## Selection from crystals that contain indium by effective hole mass

Target: an effective hole mass of 0.32 mₑ within 0.01 mₑ, among 10 crystals that contain indium. Each candidate was calculated individually with r2SCAN+D3(BJ) using VASP.

The band gap of each candidate, taken from earlier calculations, is listed below.

| candidate | structure | band gap (eV) |
|---|---|---|
| InTe | P6_3/mmc | 0.7 |
| Ga4In2Se3S3 | Cm | 1.4 |
| GaIn3Se3S | Pm | 1.0 |
| Ga3InTe2SeS | Cm | 0.7 |
| Mg2In2Te2S3 | P-3m1 | 1.5 |
| AlGa2In5Te3Se5 | Pm | 0.8 |
| Ga3In5Se5S3 | Pm | 1.1 |
| GaIn3Te4 | Pm | 0.6 |
| Ga3In3TeSe5 | Cm | 1.0 |
| GaIn3TeSe3 | Pm | 0.7 |

For crystals that contain indium, earlier results indicate that the effective hole mass tends to be larger when the band gap is larger. This was used to select the next candidate.

First, GaIn3Se3S was calculated. The result is 0.27 mₑ. The result is too low. The next candidate, Ga3In5Se5S3, has a larger band gap (1.1 eV) and gives 0.31 mₑ. This crystal is the one sought, and the search ends after two runs.